Using PET-OMAD-S in UPET 0.3.1, I search for the pressure at which the volume per atom of Nb (bcc) equals 17.31 Å³, within 0.04 Å³. The settings at which I am able to carry out runs are 0, 2, 4, 6 and 8 GPa.

I start with a run at 0 GPa and obtain 17.54 Å³. My result is too high at this point. Since pressure lowers the volume per atom, the next setting should be 4 GPa. It gives 17.09 Å³. From the last two runs, a straight line suggests about 2.0 GPa. I take 2 GPa, the nearest available setting, which gives 17.31 Å³. That is close enough to the target of 17.31 Å³, and I stop after three runs.